The task is to find, among 12 crystals that contain barium, a crystal whose band gap is 6.5 eV, with a tolerance of 0.2 eV. Each candidate is calculated in turn using PBE0@PBE in GPAW. The crystal structures had been relaxed beforehand with another method, PBEsol.

The mean atomic mass of each candidate is known already. The values are these:

```
candidate   structure  mean atomic mass (u)
Ba2PbO4          Pbam                 77.98
BaCl2           P-62m                 69.41
BaHf2PbO6      P4/mmm                 79.75
Ba2ZnO3          C2/c                 64.67
BaSe2          I4/mmm                 98.42
Ba2PbP2        Cmc2_1                108.76
Ba3ZrPb2O9      P-3m1                 70.77
BaMg2P2         P-3m1                 49.58
BaSeO3         P2_1/m                 52.86
BaSr3F8         Pm-3m                 46.01
BaCaHf2O6      P4/mmm                 63.04
BaSrNb4O12       P2/m                 43.81
```

Within crystals that contain barium, earlier calculations suggest that a higher mean atomic mass usually comes with a smaller band gap. That tendency guides which candidate is tried next.

For the first candidate, BaCaHf2O6, the band gap comes out at 6.2 eV. As the result lies below the target, the next choice is BaSeO3, with a lower mean atomic mass of 52.86 u. It gives 6.0 eV. With BaSeO3 the value moved in the wrong direction, which shows that mean atomic mass does not decide everything. The search continues. As the result lies below the target, the next choice is BaMg2P2, with a lower mean atomic mass of 49.58 u. It gives 2.4 eV. Contrary to the rule of thumb, BaMg2P2 takes us further from the target. Clearly mean atomic mass is not the only factor, and we continue. Since the value falls short of the target, the next candidate should have a lower mean atomic mass. This is BaSrNb4O12, at 43.81 u, which yields 6.3 eV. That matches the target, 6.5 eV, and the search ends here.